Calculations with PET-OMat-S+D3(BJ) in UPET are used to find the shear strain between [001] and [110] that brings the mean nearest-neighbour distance of Ta2Cd2O7 (Fd-3m) to 2.048 Å, within 0.001 Å. Calculations can be done at 0, +2.25, +4.5 and +6.75 % and at no other setting.

Starting at 0 %, the result is 2.057 Å. A value that is too high at the outermost setting leaves a single direction open. The search therefore continues with +2.25 % and obtains 2.052 Å. The last two runs, joined by a straight line, point to about +4.1 %. At +4.5 %, the nearest setting available, the result is 2.048 Å. This is within the tolerance, and the search ends.